# Finding the share of Y replaced by Sc that gives Y2Si2O7 (C2/m) a chosen lattice parameter a

Calculations with PBEsol in the unnamed code are used to find the share of Y replaced by Sc at which the lattice parameter a of Y2Si2O7 (C2/m) comes to 6.8222 Å, within 0.0040 Å. Runs are possible at 0, 10, 16.67 and 25 %, and not at any setting in between.

A first run is made at 16.67 %. It gives 6.7970 Å. The value is too low, but one run alone does not show the direction. A run at 10 % follows and gives 6.8197 Å. Since this falls within the tolerance, the search is complete after two runs.